**The lattice parameter a of InN (wurtzite) as a function of share of In replaced by Al, with a search for a target value**

For InN (wurtzite), I want the share of In replaced by Al that puts the lattice parameter a at 3.54 Å, within 0.02 Å. The runs use PET-OMAD-S in UPET. My calculations cover 0, 33.3, 50, 83.3 and 100 % and nothing else.

The run at 83.3 % comes first and gives 3.18 Å.

That is too low, and from one run I cannot tell which way to go, so I make a second run at 100 %. It gives 3.11 Å.

The last step went the wrong way, so I go to 50 % instead, which gives 3.32 Å.

The last step went the right way but not far enough, so I go on to 33.3 %. It gives 3.39 Å.

That moved in the right direction but fell short, so the next run is at 0 %, further on, with 3.54 Å.

It meets the target of 3.54 Å within the tolerance, so I made no further runs.